Which of 11 crystals that contain sodium attains a Young's modulus of 41.1 GPa, within a tolerance of 2.0 GPa? Candidates are calculated in turn, at the PBEsol level in VASP 6.6.1.

For each candidate the mean nearest-neighbour distance has been computed before, and the results are set out here.

```
candidate  structure  mean nearest-neighbour distance (Å)
Rb2NaInF6      Fm-3m                               2.2979
NaSn2BiO6         R3                               2.1170
NaAgCl2       P4/mmm                               2.7447
Na3LiTe2       Pn-3m                               3.0730
NaHg       CsCl type                               3.1596
Na3P          I4/mmm                               2.9919
NaAgH2O2    P2_12_12                               1.3902
NaPb       CsCl type                               3.2763
Na2BrF        P4/mmm                               2.7204
NaLi3          Fm-3m                               3.1561
Na2HCl        P4/mmm                               2.6812
```

The choice is guided by earlier results for crystals that contain sodium, in which the Young's modulus is mostly lower where the mean nearest-neighbour distance is larger.

For NaLi3, the first crystal calculated, the Young's modulus is 10.3 GPa. Being too low, the result points towards a smaller mean nearest-neighbour distance. The choice falls on NaAgCl2 (2.7447 Å), which gives 35.2 GPa. A linear estimate places the target at a mean nearest-neighbour distance of about 2.6472 Å, and the remaining candidate nearest to it is Na2HCl, whose mean nearest-neighbour distance is 2.6812 Å. Its result is 39.8 GPa. The target of 41.1 GPa is matched to within the tolerance, and the search among the crystals stops here.